# Screening crystals of space group R3m for a prescribed minimum optical phonon frequency

Which of the 13 crystals of space group R3m has a minimum optical phonon frequency of 92 cm⁻¹? A result within 4 cm⁻¹ is accepted, and the minimum optical phonon frequency is obtained for each candidate separately from MACE-MPA-0 calculations in MACE. Earlier calculations provide the mean nearest-neighbour distance for every candidate, as given in the following table.

```
candidate    mean nearest-neighbour distance (Å)
MgAl3GaCdO8                                 1.96
CaTiO3                                      1.99
LiGaS2                                      2.43
ZrC                                         2.17
Al3CuAg                                     2.69
GaIn4Sb5                                    2.81
CaSnO2                                      2.20
Mg6CdTe5Se2                                 2.73
Zn3Ga2O6                                    1.98
ZnCdSe2                                     2.54
In5As4N                                     2.52
Zn4HgSeS4                                   2.39
WGeC2                                       1.98
```

Earlier results for crystals of space group R3m show that those with a larger mean nearest-neighbour distance mostly have a lower minimum optical phonon frequency. This is used to guide the choice of the next candidate.

Mg6CdTe5Se2 is calculated first. The result is 18 cm⁻¹.

A value below the target calls for a crystal with a smaller mean nearest-neighbour distance. The choice falls on CaSnO2 (2.20 Å), which yields 135 cm⁻¹.

A straight-line estimate gives a mean nearest-neighbour distance of approximately 2.39 Å for the target. Of the candidates left, Zn4HgSeS4 lies nearest, at 2.39 Å, and a value of 30 cm⁻¹ is found.

On the basis of the results obtained and the rule used to guide the search, the required crystal is expected to have a mean nearest-neighbour distance between 2.20 Å and 2.39 Å. None of the candidates not yet calculated falls within this interval. The closest value found is that of CaSnO2, 135 cm⁻¹, and the search is therefore ended after three runs.